The question was at which biaxial strain in the (0001) plane the strain normal to the plane of MgZnO2 (R3m) came to -0.75 %, within 0.20 %. This was answered by LDA calculations in CP2K. We could run the calculations at -2, -1, +1 and +2 %, and at no other settings.

The series began at +2 %, with a result of -1.49 %.

Since the value was too low and a crystal that is stretched in a plane usually gets thinner across it, the setting was moved to +1 %. That run gave -0.75 %.

This result was close enough to the target of -0.75 %, within the tolerance, and the search was finished.